The pressure is varied until the lattice parameter c of Hf5MoC4 (P-3m1) lies within 0.0100 Å of 15.8181 Å. The lattice parameter c is obtained with PBEsol in VASP. Only the settings 0, 2, 4, 6 and 8 GPa are available for calculation.

At 0 GPa, the first run yields 15.9601 Å. The last result was too high. The relevant physical fact is that pressure usually shortens the lattice parameters. Accordingly, 2 GPa was chosen next. This run gave 15.8830 Å. From a straight line through the last two results, the target lies at about 3.7 GPa. The next run is at 4 GPa and gives 15.8125 Å. This is within the tolerance. The search is complete.